## Setting the mean nearest-neighbour distance of RbGa3 (I-4m2) by adjusting the share of Rb replaced by Cs

We want the share of Rb replaced by Cs at which RbGa3 (I-4m2) has a mean nearest-neighbour distance of 2.854 Å, give or take 0.002 Å, and find it with PBE in GPAW. Only the settings 0, 33.3, 66.7 and 100 % are available for runs.

A first calculation at 100 % yields 2.885 Å. With the first run at the end of the available range and its result too high, the search can only move one way. Next is 66.7 %, which gives 2.871 Å. The linear estimate based on the last two results is about 26 %, so the next run is at 33.3 %, the nearest available setting. It gives 2.869 Å. Since the last step fell short of the target while moving the right way, we continue to 0 %. The result is 2.853 Å. The result lies within the tolerance, which ends the search after four runs. Interpolated between the runs, the setting for exactly 2.854 Å is about 2.1 %.